The question here concerns WMoPb2O8 (I-4): what biaxial strain in the (100) plane brings its volume per atom to 15.40 Å³, give or take 0.03 Å³? Calculations with PBE, carried out in VASP, provide the answer. For this question we are restricted to runs at -1.5, 0, +1.5 and +3 %.

Starting at 0 %, we obtain 15.62 Å³. The result up to this point is too high. It is known that stretching a crystal usually gives it more volume, so the setting has to be shifted accordingly, and with -1.5 % the calculation gives 15.41 Å³. With this result inside the tolerance, the search stops, having taken two runs in total.